Calculations with PBEsol in VASP 6.6.1 are used to search 13 crystals of space group Amm2 that contain silver. The target is a density of 9.54 g/cm³, with a tolerance of 0.30 g/cm³. One candidate is calculated at a time.

Each candidate is listed with its mean atomic mass, which is known beforehand.

```
candidate    mean atomic mass (u)
ZnAl4Ag2Pd                     62
AlAgS2                         50
In3Cu3Ag4                      97
AlAgSe2                        73
InAg9AuBi                     124
CsAg2IBrCl                     98
In2Ag7Au2Sn                   125
AlAgTe2                        98
NiCu2Ag3Sn2                    93
CuAgO4                         39
La2Ag3Pt3                     148
AgRu5WMo                      112
Ag2IBr                        106
```

We draw on earlier results for crystals of space group Amm2 that contain silver. In these, a higher mean atomic mass usually comes with a higher density. The search is guided accordingly. First, CuAgO4 is calculated. Its density is 6.25 g/cm³. This is too low. The next candidate should have a higher mean atomic mass. We take AlAgSe2, with a mean atomic mass of 73 u. It gives 4.94 g/cm³. This result for AlAgSe2 runs against the rule of thumb. Other factors besides the mean atomic mass play a part. The search proceeds. As the result falls short of the target, the next candidate has a higher mean atomic mass. This is InAg9AuBi, at 124 u, which gives 11.45 g/cm³. The value is too high. A lower mean atomic mass is called for, so AgRu5WMo comes next (112 u). The result is 13.14 g/cm³. Against expectation, AgRu5WMo moved away from the target. The mean atomic mass is a useful guide, but not a complete one. We proceed. As the result was above the target, the next candidate needed a lower mean atomic mass. NiCu2Ag3Sn2, with 93 u, gave 9.77 g/cm³. The search is complete after five runs. This is the crystal sought.